Goal: find, among 10 crystals that contain tungsten, a crystal whose mean nearest-neighbour distance is within 0.02 Å of 2.27 Å. The mean nearest-neighbour distance of each candidate is calculated separately with r2SCAN in VASP.

Known values of mean atomic mass for all candidates:

```
candidate	mean atomic mass (u)
TaW2N3 (P-6m2)	98.44
ZrWSn2S8 (C2/m)	64.08
CuPt2W (P4/mmm)	159.39
W3Si4 (I4/mmm)	94.84
Hf3WSi5Ge3 (P2)	89.80
WMoO5 (I4mm)	51.40
Ta3WSi2 (C2)	130.48
Nb3Al2W3C4 (P3m1)	77.69
HfWSiGe (P2_1/m)	115.76
WMoSO3 (Amm2)	59.97
```

For crystals that contain tungsten, earlier results indicate that the mean nearest-neighbour distance is mostly larger where the mean atomic mass is higher. The choice of candidates follows this trend.

The search begins with Hf3WSi5Ge3, which gives 2.61 Å. To bring the value down, WMoO5 is chosen for its lower mean atomic mass of 51.40 u. It yields 1.87 Å. Linear estimate from the last two results: a mean atomic mass of about 72.16 u. Nearest remaining candidate: Nb3Al2W3C4 (77.69 u). Result: 2.27 Å. This crystal fits the requirement within the tolerance, which completes the search after three runs.